# Searching among crystals of three elements for a chosen band gap

We now ask which of 14 crystals of three elements has a band gap of 3.9 eV, within 0.2 eV. The band gap is calculated with AM05 in Quantum ESPRESSO, one candidate at a time. Before these calculations, the structures were relaxed with a different method, PBE. Below, the candidates are listed with their mean atomic mass, which we know beforehand.

```
candidate     structure  mean atomic mass (u)
HfNiO3              R-3                 57.04
Zn4CdSe5          I-4m2                 76.88
Lu2Si2O7           C2/m                 47.10
SiGeO4             P6_3                 27.45
AgAuO      half-Heusler                106.95
HfPbO3             P4mm                 86.74
CoNiO2             Pmmm                 37.41
Ru6WMo            P-6m2                110.78
Al6As5P            P31m                 47.29
Ni3SnBi           P-6m2                100.75
LaLuO3             C2/m                 72.38
HfSnO4         I4_1/amd                 60.20
Zn2SeS            P-4m2                 60.45
CdFe2Hg         Heusler                106.17
```

In earlier results for crystals of three elements, crystals whose mean atomic mass is higher mostly have a band gap that is smaller. This gives us a reasonable order in which to try the candidates.

We start the search with HfNiO3 and obtain 0.8 eV. We are below the target, and a crystal with a lower mean atomic mass comes next: SiGeO4, at 27.45 u. Its result is 4.0 eV. The result lies within the tolerance, which makes this the crystal sought. No further candidates need to be checked.